Task: find which of 11 crystals that contain zinc had a band gap of 1.016 eV, within 0.100 eV. The band gap was calculated with rSCAN in GPAW, one candidate at a time. The calculations started from structures already relaxed with PBEsol.

The mean atomic mass of each candidate was already known:

| candidate | structure | mean atomic mass (u) |
|---|---|---|
| TiZnCu2 | Heusler | 60.08 |
| K4ZnP2 | R-3m | 40.53 |
| ZnAg3 | Cu3Au type | 97.25 |
| ZrZn2Ga | P4/mmm | 72.93 |
| Zn3Te2S | P3m1 | 80.57 |
| ZnO | wurtzite | 40.69 |
| Zn4TeSe3 | P-43m | 78.25 |
| MgZnCd2O4 | Pm | 47.31 |
| ZnSb2 | Pa-3 | 102.97 |
| MgZnAl4O8 | F-43m | 23.26 |
| MgZn2O3 | P-3m1 | 33.84 |

Among crystals that contain zinc, a higher mean atomic mass had mostly gone with a smaller band gap in earlier results. The search was steered by this. Started with ZnO, which gave 1.243 eV. To bring the value down toward the target, a higher mean atomic mass was tried: TiZnCu2, at 60.08 u, which gave 0.000 eV. Fitting a straight line to the last two results pointed to a mean atomic mass of about 44.23 u. Next was MgZnCd2O4, with 47.31 u, the nearest available. Result: 0.962 eV. The value fell within the tolerance, so the search ended with this crystal.